## Uniaxial stress of Ti2GeC (P6_3/mmc) as a function of strain along [0001] under uniaxial stress

We search for the strain along [0001] under uniaxial stress that brings the uniaxial stress of Ti2GeC (P6_3/mmc) to -3.8 GPa within 0.4 GPa, using PBEsol in VASP 6.6.1. We can run calculations only at -1.5, -0.75, +0.75 and +1.5 %.

Starting at +1.5 %, the result is 3.7 GPa. The current result is too high, and more stretching needs more tensile stress. The search therefore tries -0.75 % next and obtains -1.9 GPa. The straight line through the two latest runs hits the target at about -1.51 %. We take -1.5 %, the nearest setting, and obtain -4.0 GPa. The result lies within the tolerance, which ends the search after three runs.